## Selection among crystals that contain gallium of a crystal with a prescribed formation energy

A formation energy of -0.4225 eV/atom, within 0.0800 eV/atom, is to be found among 10 crystals that contain gallium. Calculations with PBE in the unnamed plane-wave code are carried out for one candidate at a time.

Values of the mean nearest-neighbour distance are available from earlier calculations for all candidates and are summarised in the following table.

\begin{tabular}{lrr}
\hline
candidate & structure & mean nearest-neighbour distance (Å) \\
\hline
ScGa3O6 & R3 & 1.964 \\
Al2GaTlSb4 & P-4m2 & 2.730 \\
GaNiAgPd & Cm & 2.635 \\
Zr4Al3Ga & Pmmm & 2.980 \\
AlGa5P6 & R3 & 2.381 \\
AlGa4In3Sb8 & Pm & 2.721 \\
GaSb & zinc blende & 2.691 \\
Sc2AlGaO6 & R3 & 1.952 \\
GaInSbAs & Cm & 2.600 \\
YGa3O6 & R3 & 1.984 \\
\hline
\end{tabular}

In earlier results for crystals that contain gallium, the formation energy mostly rises with the mean nearest-neighbour distance, a larger mean nearest-neighbour distance going with a higher formation energy. This trend guides the selection.

For the first candidate, AlGa4In3Sb8, the calculation gives -0.1371 eV/atom. This result is too high, so a crystal with a smaller mean nearest-neighbour distance is taken next: GaNiAgPd, with a mean nearest-neighbour distance of 2.635 Å. It gives -0.1488 eV/atom. The value is too high. The next candidate is therefore AlGa5P6, whose mean nearest-neighbour distance is smaller, at 2.381 Å, and for which -0.4583 eV/atom is obtained. This crystal meets the target of -0.4225 eV/atom within the tolerance and is thus the one that was sought. The search required three runs.